# Search over biaxial strain in the (001) plane for a target volume per atom of PdPtSi2 (Pmn2_1)

I wanted to find the biaxial strain in the (001) plane at which PdPtSi2 (Pmn2_1) had a volume per atom of 15.757 Å³, to within 0.020 Å³, and ran PBE calculations in SIESTA to find it. The set of settings open to calculation was 0, +1, +2 and +3 %, and nothing else.

I started at 0 %, which gave 15.303 Å³. The result so far was too low, and stretching a crystal usually gives it more volume. That pointed to +1 % as the next setting, which gave 15.454 Å³. A straight line through the last two runs reached the target at about +3.0 %. The nearest available setting was +3 %, which gave 15.755 Å³. With that run inside the tolerance, the search was complete after three runs.

The runs described above, in the order they were made, were as follows:

```
strain (%)  volume per atom (Å³)
0                         15.303
1                         15.454
3                         15.755
```